This search runs through 9 crystals with the cubic perovskite structure, one PBE calculation in Quantum ESPRESSO 7.5 at a time, until a maximum atomic spin moment of 2.22 μB, within 0.08 μB, turns up. Earlier work has calculated the mean nearest-neighbour distance for all candidates. The table lists them.

<table>
<tr><th>candidate</th><th>mean nearest-neighbour distance (Å)</th></tr>
<tr><td>KMnF3</td><td>2.30</td></tr>
<tr><td>NaMnF3</td><td>2.27</td></tr>
<tr><td>CsMnF3</td><td>2.37</td></tr>
<tr><td>RbMnF3</td><td>2.33</td></tr>
<tr><td>KVF3</td><td>2.26</td></tr>
<tr><td>LaCrO3</td><td>2.11</td></tr>
<tr><td>SrMnO3</td><td>2.08</td></tr>
<tr><td>SrVO3</td><td>2.09</td></tr>
<tr><td>InFeO3</td><td>2.05</td></tr>
</table>

For crystals with the cubic perovskite structure, earlier results link the two properties: where the mean nearest-neighbour distance is larger, the maximum atomic spin moment is mostly larger too. That pattern steers the search.

NaMnF3 goes first, with a maximum atomic spin moment of 4.17 μB. Since the value lies above the target, we choose LaCrO3 for its smaller mean nearest-neighbour distance, 2.11 Å. Its result is 2.26 μB. This is the crystal the search is after, found after two runs.